The question is at which biaxial strain in the (001) plane the in-plane stress of TiWO4 (Pmn2_1) comes to -5.928 GPa, within 0.600 GPa. The runs use r2SCAN in VASP 6.6.1. Only the settings -2, -1, +1 and +2 % can be computed.

The first run, at -1 %, gives -3.015 GPa. The value so far is too high. Since more stretching needs more tensile stress, the next setting is -2 %. It gives -6.085 GPa. This is within the tolerance. The search ends. Exactly -5.928 GPa lies at about -1.95 %, interpolated between the runs.